## Which of the point defects in crystals that contain oxygen has the change in volume per atom we want

We have 9 point defects in crystals that contain oxygen and want the one whose change in volume per atom is -1.9 %, within 0.1 %. Each candidate gets its own MACE-MPA-0+D3(BJ) calculation in MACE, one after another.

Earlier calculations provide the distance to the site's neighbours for all of the candidates, collected in this table:

<table>
<tr><th>candidate</th><th>crystal structure</th><th>defect</th><th>mean distance to neighbours (Å)</th></tr>
<tr><td>Zn2In2CdO6</td><td>R3m</td><td>25% Ga</td><td>1.97</td></tr>
<tr><td>TaAlO4</td><td>Pbcn</td><td>Nb-doped, cell of 48 atoms</td><td>2.02</td></tr>
<tr><td>GeO2</td><td>P4_2/mnm</td><td>Ga-doped, cell of 24 atoms</td><td>1.96</td></tr>
<tr><td>GeSnO4</td><td>Cmmm</td><td>N-doped, cell of 24 atoms</td><td>1.96</td></tr>
<tr><td>LiCuAg6O4</td><td>I222</td><td>N-doped, cell of 24 atoms</td><td>2.05</td></tr>
<tr><td>AlGaCu2O4</td><td>P-3m1</td><td>Si-doped, cell of 32 atoms</td><td>1.82</td></tr>
<tr><td>GaInO3</td><td>Cm</td><td>16.7% N</td><td>2.12</td></tr>
<tr><td>ZrGePb2O6</td><td>I4mm</td><td>8.33% N</td><td>2.01</td></tr>
<tr><td>MgZnAl4O8</td><td>F-43m</td><td>In-doped, cell of 28 atoms</td><td>2.14</td></tr>
</table>

Earlier results for point defects in crystals that contain oxygen show that a larger distance to the site's neighbours mostly goes with a larger change in volume per atom, and we use that to pick the next candidate.

1. The first calculation is for ZrGePb2O6 with 8.33% N, and the result is 0.6 %.
2. The value lies above the target. A crystal with a smaller distance to the site's neighbours should help, so Ga-doped GeO2 (1.96 Å) is next, giving 0.5 %.
3. We're above the target, so we pick Si-doped AlGaCu2O4, whose distance to the site's neighbours of 1.82 Å is smaller. That gives -1.9 %.

That matches the target of -1.9 %, so this is the crystal the search was after.